Which of 13 crystals that contain niobium has a minimum direct gap of 4.296 eV, within 0.100 eV? To find out, the minimum direct gap is calculated with LAK in VASP, one candidate at a time. Before these calculations, the crystal structures were relaxed with PBEsol.

We already have the mean atomic mass of each crystal, as listed here.

| candidate | structure | mean atomic mass (u) |
|---|---|---|
| K2TaNbO6 | Fm-3m | 44.80 |
| TaNb2BiO10 | P-4 | 52.55 |
| Nb2AgBiO6 | Pmm2 | 59.87 |
| LiNbO3 | C2/c | 29.57 |
| ScNbO4 | Pmn2_1 | 33.64 |
| Nb2O5 | Pmmn | 37.97 |
| Ba3NbGa3Si2O14 | P321 | 43.23 |
| Li2NbBiO6 | R3 | 41.18 |
| KNaTaNbO6 | Pmmm | 43.19 |
| LaNbO4 | Pmn2_1 | 49.30 |
| TaNb2VO10 | Pm | 41.26 |
| NbVIr2O8 | Imm2 | 54.69 |
| NbAlO4 | P-4m2 | 30.65 |

Within crystals that contain niobium, earlier results link a higher mean atomic mass to a smaller minimum direct gap in most cases. That link steers the choice.

Calculated first, TaNb2VO10 yields a minimum direct gap of 2.164 eV.

That is too low, so the next candidate should have a lower mean atomic mass: LiNbO3, at 29.57 u. It gives 4.228 eV.

That matches the target of 4.296 eV within the tolerance, so the search ends with this crystal.